Looking through crystals of space group R3m that contain nitrogen for the right elastic constant C44

My goal was to find, among 12 crystals of space group R3m that contain nitrogen, one whose elastic constant C44 comes to 82 GPa within 3 GPa. I ran SevenNet-l3i5 calculations in SevenNet for one candidate at a time.

Here is the formation energy for each candidate, taken from earlier calculations:

| candidate | formation energy (eV/atom) |
|---|---|
| VWN | −0.4041 |
| Hf4CrCN4 | −1.3236 |
| Lu2YAlN4 | −1.5705 |
| Ga7As5N2 | −0.1443 |
| Hf4TiCN4 | −1.6365 |
| Y2Sc2InN5 | −1.3878 |
| AlBN2 | −0.9599 |
| MgRuN2 | −0.1342 |
| Ga3In2N5 | −0.2095 |
| ZnGeN2 | −0.0581 |
| BaSrNF | −1.8265 |
| Y2Sc2GaN5 | −1.4161 |

Earlier results for crystals of space group R3m that contain nitrogen show that those with a higher formation energy mostly have a lower elastic constant C44, so I used that to guide my choice.

1. I began with VWN and found an elastic constant C44 of 25 GPa.
2. That was too low. I tried Hf4CrCN4 next, with a formation energy of −1.3236 eV/atom, which is lower, and found 68 GPa.
3. Joining the last two results with a straight line, I expected the target at a formation energy of roughly −1.6230 eV/atom. So I took Hf4TiCN4 (−1.6365 eV/atom) and got 147 GPa.
4. A straight line through the last two results puts the target at a formation energy of about −1.3791 eV/atom. Of the crystals left, Y2Sc2InN5 comes nearest (−1.3878 eV/atom), and it gave 91 GPa.

I've now made four runs in total and found no crystal that fits. Given the rule I followed in choosing candidates, the results point to a formation energy somewhere from −1.3878 eV/atom to −1.3236 eV/atom, yet no remaining candidate sits in that interval. Y2Sc2InN5 came nearest, with 91 GPa.